Task: find the biaxial strain in the (001) plane at which the strain normal to the plane of CsOs2O6 (Fd-3m) reaches −1.71 %, within 0.20 %. Each trial is a PBE calculation in CP2K. Runs can only be set up at the following settings: -3, -1.5, +1.5 and +3 %.

The first run, at −3 %, gives 2.26 %. So far the result is too high, and it is known that a crystal that is stretched in a plane usually gets thinner across it. The search therefore continues with −1.5 % and obtains 1.12 %. Continuing in the same direction, a run at +1.5 % yields −1.09 %. The last two runs, joined by a straight line, point to about +2.3 %. At +3 %, the nearest setting available, the result is −2.16 %. In the end, neither +1.5 % nor +3 % gives a result within the tolerance, although −1.71 % lies between their results and the two settings are neighbours. The closer one is +3 %, at −2.16 %. A straight line through both results hits the target near +2.4 %.